My target is a density of 5.045 g/cm³ for MgZn5O6 (Cm), with a tolerance of 0.007 g/cm³. I vary the biaxial strain in the (001) plane and calculate each setting with PBE in VASP. Runs are possible only at -1.6, -0.8, 0, +0.8 and +1.6 %, so the answer has to come from these settings.

At 0 % I get 5.005 g/cm³. The value so far was too low. Since stretching a crystal usually lowers its density, I moved to -0.8 %, on the side this points to, and obtained 5.041 g/cm³. This is within the tolerance, so I stopped the search after two runs.